### Target band gap among crystals that contain aluminium

We screen 11 crystals that contain aluminium for a band gap of 1.854 eV, within 0.100 eV, calculating one candidate after another with r2SCAN+D3(BJ)-ATM in the unnamed code. Earlier calculations provide the volumes per atom below for the candidates.

```
candidate,volume per atom (Å³)
YAlO3 (cubic perovskite),9.92
Al2GaIn2P5 (R3m),22.26
Al2InAsP2 (P3m1),22.74
AlGaInP3 (P3m1),21.89
LiAlO2 (R-3m),7.92
TiAl2 (Cmmm),15.51
Al2Ga3InN6 (P-4m2),11.60
Sc2AlInN4 (Cm),10.86
CaAlAsO (P6_3mc),18.32
Al3Pt2 (P-3m1),15.81
BaZrAl2O6 (R32),10.77
```

For crystals that contain aluminium, earlier results show that a larger volume per atom mostly goes with a smaller band gap, and the choice of candidates follows this.

The band gap of YAlO3, the first candidate, comes out as 3.421 eV.

This is too high, so a crystal with a larger volume per atom is next: Al3Pt2, at 15.81 Å³. It gives 0.000 eV.

A straight line through the last two results puts the target at a volume per atom of about 12.62 Å³. Of those left, Al2Ga3InN6 comes nearest (11.60 Å³) and gives 1.923 eV.

This lies within tolerance, so this crystal is the one sought.